Searching among crystals that contain aluminium for a given minimum direct gap

One at a time, 11 crystals that contain aluminium are calculated with WC in FLEUR MaX-R8.1 until one has a minimum direct gap of 4.05 eV, within 0.20 eV. These calculations use structures previously relaxed with HSE06. For all candidates the mean atomic mass is known beforehand:

\begin{tabular}{lrr}
\hline
candidate & structure & mean atomic mass (u) \\
\hline
Ca2NbAlO6 & Fm-3m & 29.60 \\
LaAlO3 & R-3c & 42.78 \\
AlBiO3 & R-3c & 56.79 \\
Al2CuAsSe2 & I-4m2 & 58.40 \\
LiAl2AgSe4 & I-4 & 60.58 \\
Al2O3 & R-3c & 20.39 \\
AlN & wurtzite & 20.49 \\
LiAl2AgTe4 & I-4 & 84.90 \\
AlAu2BSe4 & I-4 & 93.45 \\
AlN & rock salt & 20.49 \\
Al2CdTe4 & P-42m & 96.68 \\
\hline
\end{tabular}

Among crystals that contain aluminium, a higher mean atomic mass mostly goes with lower values of minimum direct gap, according to earlier results. The search uses this.

The first candidate is AlN (rock salt), with a minimum direct gap of 5.82 eV. This is more than the target, which points toward a higher mean atomic mass. LaAlO3, with 42.78 u, gives 3.96 eV. This is the crystal that was looked for, and the search ends.